Matching a target volume per atom within crystals of space group P-4m2

Task: among 9 crystals of space group P-4m2, find one with a volume per atom of 32.1 Å³, within 0.7 Å³. I compute one candidate at a time, using WC in GPAW. The table gives the known mean atomic mass of every candidate.

| candidate | mean atomic mass (u) |
|---|---|
| Si7Ge | 33.65 |
| CdSnSe2 | 97.27 |
| Al3GaAs2N2 | 41.07 |
| HgZnTe2 | 130.29 |
| SiGe3 | 61.49 |
| ZnBeTe2 | 82.40 |
| GeSnPb2 | 151.44 |
| CdPbSe2 | 119.39 |
| HfSn3O8 | 55.22 |

Among crystals of space group P-4m2, a higher mean atomic mass has mostly gone with a larger volume per atom in earlier results. This guides my choice. Starting with Si7Ge: 20.4 Å³. Too low a result was obtained, and the next candidate, CdSnSe2, was picked for its higher mean atomic mass of 97.27 u. Its result is 32.3 Å³. This crystal fits, which ends the search.